Which of 14 crystals of two elements has an elastic constant C11 of 620 GPa, within 10 GPa? To answer this, I calculated the elastic constant C11 of one candidate after another with PET-OMAD-S in UPET 0.3.1. For reference, the candidates and their mean nearest-neighbour distance, known from earlier calculations, are:

```
candidate	structure	mean nearest-neighbour distance (Å)
V3Ag	Cu3Au type	2.6997
LiPt5	P6/mmm	2.6888
RbO2	I4/mmm	1.8022
Ba2Hg	I4/mmm	3.5092
CdTe	NiAs type	3.0149
TiO2	rutile	1.9418
AuC6	P6/mmm	1.6577
NaHg2	P6/mmm	2.9968
KBr	rock salt	3.2745
PtP2	Pa-3	2.2548
MgTe2	Pa-3	2.8257
Si3C	P-3m1	2.0189
SrTl	CsCl type	3.4881
NbZn3	Cu3Au type	2.7422
```

Among crystals of two elements, a larger mean nearest-neighbour distance has mostly gone with a lower elastic constant C11 in earlier results, and I chose candidates accordingly. The first candidate is NaHg2, whose elastic constant C11 comes out as 60 GPa. Because this is too low, I picked AuC6 next, with a smaller mean nearest-neighbour distance (1.6577 Å). The calculation yields 622 GPa. The search therefore ends here, with this crystal as the one sought.